Finding the strain along [010] under uniaxial stress that gives Pt4Si3Ge (Pmc2_1) a target density

For Pt4Si3Ge (Pmc2_1), the strain along [010] under uniaxial stress is sought at which the density comes to 12.576 g/cm³ (within 0.008 g/cm³). Calculations with r2SCAN in VASP 6.6.1 were used for this. It should be kept in mind that calculations are possible at -2, -1, 0, +1 and +2 % and at no other settings.

A first calculation was made at 0 %, giving 12.594 g/cm³. The value so far is too high. Since stretching a crystal usually lowers its density, the next run uses +2 %, which gives 12.512 g/cm³.

The results at 0 % and +2 % bracket the target. A run at +1 %, between the two, yields 12.554 g/cm³. No available setting reaches the target of 12.576 g/cm³ within tolerance. It is bracketed by the neighbouring settings 0 % and +1 %, of which 0 % is closer, with 12.594 g/cm³. From a straight line between the two results, the target would be met at about +0.4 %.